### Screening of crystals that contain germanium with respect to bulk modulus

Among 11 crystals that contain germanium, the one with a bulk modulus of 60 GPa, within 4 GPa, was sought. The bulk modulus was calculated for one candidate at a time at the GFN1-xTB level with tblite. Earlier calculations provide the volume per atom for every candidate. These values are given below.

```
candidate    structure  volume per atom (Å³)
Si3Ge5Sn4           Cm                26.122
GeC7             P-43m                 7.133
HfSi4GeN8          I-4                11.306
SiGe         NiAs type                18.626
Ge15Pb            P3m1                25.232
SiGe6Pb           Amm2                26.043
SiGe2             Cmcm                23.527
Co2Ni2Si3Ge         Pm                12.930
Ge5C7             P3m1                11.642
Si4Ge5Sn           I-4                23.847
SiGe                Pm                23.093
```

The choice of the next candidate was based on earlier results for crystals that contain germanium, according to which a larger volume per atom is mostly accompanied by a lower bulk modulus.

The first candidate was SiGe (Pm), for which a bulk modulus of 77 GPa was obtained. A crystal with a larger volume per atom was required, since the result was too high. For Si4Ge5Sn, with 23.847 Å³, the calculation yielded 76 GPa. Since the value exceeded the target, Ge15Pb, with a larger volume per atom of 25.232 Å³, was calculated next, yielding 65 GPa. According to a linear estimate, the target corresponded to a volume per atom of about 25.862 Å³. The next candidate was SiGe6Pb (26.043 Å³), which gave 58 GPa. Since this result lies within the tolerance, the search was concluded with this crystal.